This record follows a search for the pressure that brings the volume per atom of Ca2FeSbO6 (P2_1/m) to 12.134 Å³, within 0.020 Å³. All runs used SevenNet-l3i5 in SevenNet 0.13.0. Results can be looked up for the settings 0, 1.5, 3 and 4.5 GPa, but not for any intermediate setting.

Starting at 1.5 GPa, we obtain 12.007 Å³.

Given that the value is too low and that pressure lowers the volume per atom, the appropriate next setting is 0 GPa. It yields 12.127 Å³. Since this is within the tolerance, the search is complete.